Among 12 crystals that contain arsenic, I am looking for one with an estimated Vickers hardness of 11.3 GPa, within 0.3 GPa. I calculate the estimated Vickers hardness one candidate at a time with PBE in CP2K 2026.2.

I start from earlier calculations, which give the volume per atom for every candidate:

```
candidate           volume per atom (Å³)
Al3SbAs2 (I-4m2)                  25.756
GaInAsN (P3m1)                    19.903
Al4AsP3 (P-43m)                   21.555
Al3AsP2 (P3m1)                    21.762
Al4AsP3 (P-4m2)                   21.558
InAs (zinc blende)                29.825
AlB2As3 (I-4m2)                   16.970
Al2InAs3 (P3m1)                   25.641
B3AsPN (P3m1)                     10.572
Al4AsP3 (Amm2)                    21.559
In3AsN2 (I-4m2)                   20.156
In4Sb2AsP (P3m1)                  32.452
```

Earlier results for crystals that contain arsenic show that those with a larger volume per atom mostly have a lower estimated Vickers hardness, and I used this to guide my choice.

I started with Al4AsP3 (P-43m). Its estimated Vickers hardness comes out as 7.0 GPa.

Since the result is too low, I moved to B3AsPN, whose volume per atom is smaller at 10.572 Å³. The result is 12.6 GPa.

Since the result is too high, I moved to AlB2As3, whose volume per atom is larger at 16.970 Å³. The result is 11.4 GPa.

This crystal is the one that matches the target of 11.3 GPa, so the search is complete.